Screening crystals of four elements for a given mean nearest-neighbour distance

My goal was to find, among 14 crystals of four elements, one whose mean nearest-neighbour distance comes to 2.63 Å within 0.03 Å. I ran AM05 calculations in SIESTA for one candidate at a time. The table below gives the mean atomic mass of each candidate, known before the search.

<table>
<tr><th>candidate</th><th>structure</th><th>mean atomic mass (u)</th></tr>
<tr><td>KLaBrN</td><td>R3m</td><td>67.98</td></tr>
<tr><td>Ag2PdSiO4</td><td>I-4m2</td><td>51.78</td></tr>
<tr><td>Al6CoNi3Rh2</td><td>Pmm2</td><td>50.23</td></tr>
<tr><td>SrScCuS3</td><td>Cmcm</td><td>48.72</td></tr>
<tr><td>GaAgPtRu</td><td>F-43m</td><td>118.44</td></tr>
<tr><td>RbNaSeO4</td><td>P-3m1</td><td>35.92</td></tr>
<tr><td>HfTaVC3</td><td>Imm2</td><td>74.40</td></tr>
<tr><td>GaInTeS2</td><td>Cc</td><td>75.25</td></tr>
<tr><td>InCd2AuSe4</td><td>I-42m</td><td>106.56</td></tr>
<tr><td>Mg3Zn4Se5S2</td><td>R3m</td><td>56.67</td></tr>
<tr><td>Ti4GeSnO12</td><td>C222</td><td>31.93</td></tr>
<tr><td>Si6Ge3PbC4</td><td>R3m</td><td>45.83</td></tr>
<tr><td>SrCaSn2O6</td><td>P4/mmm</td><td>46.11</td></tr>
<tr><td>Mg2HfGeO6</td><td>R3</td><td>39.57</td></tr>
</table>

Among crystals of four elements, a higher mean atomic mass has mostly gone with a larger mean nearest-neighbour distance in earlier results. I let that steer which candidate to try. I started with Al6CoNi3Rh2, whose mean nearest-neighbour distance came out at 2.49 Å. That was too low. I tried Mg3Zn4Se5S2 next, with a mean atomic mass of 56.67 u, which is higher, and found 2.46 Å. Mg3Zn4Se5S2 moved the result away from the target despite its mean atomic mass, which shows that mean atomic mass isn't the whole story. The search went on from there. As the last result was too low, the search moved to a higher mean atomic mass and took HfTaVC3 (74.40 u), giving 2.17 Å. HfTaVC3 went the wrong way, contrary to what I expected from its mean atomic mass. So mean atomic mass is only part of the picture, and I continued. As the last result was too low, the search moved to a higher mean atomic mass and took GaAgPtRu (118.44 u), giving 2.67 Å. Following a straight line through the last two results, the target lies at a mean atomic mass of about 114.92 u. The nearest crystal left is InCd2AuSe4 (106.56 u), and its result was 2.62 Å. So this one fits, and I did not need to look further.